# Required biaxial strain in the (0001) plane for a given volume per atom of AlFeBi2O6 (R3)

I need the biaxial strain in the (0001) plane at which AlFeBi2O6 (R3) has a volume per atom of 12.20 Å³, with a tolerance of 0.02 Å³. To find it I ran MACE-MPA-0 calculations in MACE at several settings. I can run the calculation at -0.75, 0, +0.75 and +1.5 % and at no other setting.

Starting point: 0 %, with a result of 12.36 Å³. Status: the value is too high. From physics, stretching a crystal usually gives it more volume. I therefore ran -0.75 % next, which returned 12.21 Å³. That meets the target within tolerance. I ended the search after two runs.